## Determination of the share of Se replaced by S at which VCu3Se4 (P-43m) attains a given mean nearest-neighbour distance

The question to be answered is at which share of Se replaced by S the mean nearest-neighbour distance of VCu3Se4 (P-43m) reaches 2.2581 Å, within 0.0060 Å. It is answered by calculations with PBEsol in Quantum ESPRESSO. Only a limited set of settings is available for the calculations, namely 0, 25, 50, 75 and 100 %.

A first run is made at 25 %, and a value of 2.2729 Å is obtained. As the result lies too high and one run gives no direction, a second calculation is carried out at 75 %. It yields 2.2394 Å. A straight line through the last two runs reaches the target at about 47 %. The nearest available setting is 50 %, which gives 2.2578 Å. The target of 2.2581 Å is thus met within the tolerance, and the search is complete after three runs.